At which strain along [11-20] under uniaxial stress does the density of HfTiNb2C2N2 (P3m1) come to 8.96 g/cm³, within 0.01 g/cm³? We answer this with AM05 calculations in SIESTA 5.4.2. Runs are available at -1, 0, +1 and +2 % and at no other setting.

Our first run uses +1 % and returns 8.92 g/cm³. With the value too low, the study turns to the side that the physics favours, because stretching a crystal usually lowers its density. It runs -1 % and obtains 9.02 g/cm³.

A straight line through the last two runs reaches the target at about +0.2 %. The nearest available setting, 0 %, gives 8.97 g/cm³. This falls inside the tolerance, and no further run is needed.